For SiGeO4 (P-42_1m), the share of O replaced by N was sought at which the calculated lattice parameter a equals 4.3134 Å within 0.0008 Å. All runs used PBEsol in VASP. Runs are restricted to 0, 3.12, 6.25 and 12.5 %.

The search begins at 3.12 %, where the result is 4.3094 Å. This is below the target, and since a single run does not show which direction to take, a second run follows at 0 %, giving 4.3050 Å. A straight line through the last two runs reaches the target at about 6.0 %. The nearest available setting is 6.25 %, which gives 4.3136 Å. Since this is within the tolerance, no further runs are needed, and the search is complete after three runs.